The question is which of 14 crystals of three elements has a formation energy of −0.756 eV/atom, within 0.100 eV/atom. The formation energy is calculated with r2SCAN in the unnamed plane-wave code, one candidate at a time. For every candidate, the mean atomic mass is known in advance:

\begin{tabular}{lr}
\hline
candidate & mean atomic mass (u) \\
\hline
LiAlO2 (I4\_1/amd) & 16.48 \\
LiInO (P4/mmm) & 45.92 \\
LaYO3 (P3m1) & 55.16 \\
TiTa4Mo5 (P4/mmm) & 125.14 \\
Tl2GeTe (I-42d) & 152.25 \\
Zr3AlIn2 (P4/mmm) & 88.38 \\
Cu5BrCl4 (I4/mmm) & 53.94 \\
Ni3Ag2Sn2 (Cm) & 89.89 \\
BaZn2Ni (R3m) & 81.70 \\
Al2Cu2Pt (C2/m) & 75.23 \\
AlCuSe2 (I-42d) & 62.12 \\
Sn6As3P (R-3m) & 96.80 \\
TaCo2Ag (P4/mmm) & 101.67 \\
LaTa3O9 (Pnma) & 63.52 \\
\hline
\end{tabular}

For crystals of three elements, earlier results show a higher formation energy mostly in those with a higher mean atomic mass. The search follows this. The first candidate is Tl2GeTe, with a formation energy of 0.038 eV/atom. The result is above the target, so I took TiTa4Mo5, with a lower mean atomic mass of 125.14 u. It gives −0.156 eV/atom. A straight line through the last two results puts the target at a mean atomic mass of about 41.29 u. Of those left, LiInO comes nearest (45.92 u), and it gives −1.234 eV/atom. The linear estimate from the last two results is a mean atomic mass of about 81.05 u. The closest remaining candidate is BaZn2Ni, at 81.70 u, giving −0.198 eV/atom. A linear estimate through the last two results puts the mean atomic mass at about 62.43 u. The nearest remaining crystal, AlCuSe2 at 62.12 u, gives −0.755 eV/atom. So this crystal is the one that was wanted, and no further candidates need to be checked.